Which of 11 sheets that contain selenium has a band gap of 1.11 eV, within 0.08 eV? To find out, the band gap is calculated with r2SCAN+D3(BJ) in VASP for one candidate at a time.

Earlier calculations give the mean nearest-neighbour distance of each candidate, as listed in the following table.

| candidate | form | mean nearest-neighbour distance (Å) |
|---|---|---|
| InSe | 4 layers | 2.670 |
| HfWSe4 | single layer | 2.575 |
| Ga2In2SeS3 | 2 layers | 2.387 |
| MoSe2 | 5 layers | 2.527 |
| TaSe2 | 4 layers | 2.592 |
| CdPSe3 | 2 layers | 2.316 |
| HfSnTe2Se2 | 2 layers | 2.734 |
| GaSb3Te2SeS3 | single layer | 2.619 |
| ScInSe3 | 2 layers | 2.582 |
| Sn3SeS2O3 | single layer | 2.253 |
| BiSbTeSe2 | turned 180°, Se over Se | 2.896 |

Earlier results for sheets that contain selenium show that those with a larger mean nearest-neighbour distance mostly have a smaller band gap. This trend guides the choice of candidates. A first calculation, for Sn3SeS2O3, yields a band gap of 2.23 eV. This is too high, so a crystal with a larger mean nearest-neighbour distance comes next: MoSe2, with 2.527 Å. It gives 1.06 eV. Since this falls within the tolerance, the search is complete and this crystal is the answer.